Exercise: at which thickness of a film with (110) faces does the band gap of SiSe2 (I-42d) reach 1.95 eV, within 0.01 eV? Calculations with PBE in VASP answer this. The available settings are limited to 6, 8, 10 and 12.1 Å.

The first run, at 12.1 Å, gives 1.98 eV. Result of the first run: too high, at the end of the range. Hence the search continues on the one remaining side, with 10 Å, which gives 1.95 eV. The result meets the target 1.95 eV within the tolerance, so no further run is needed.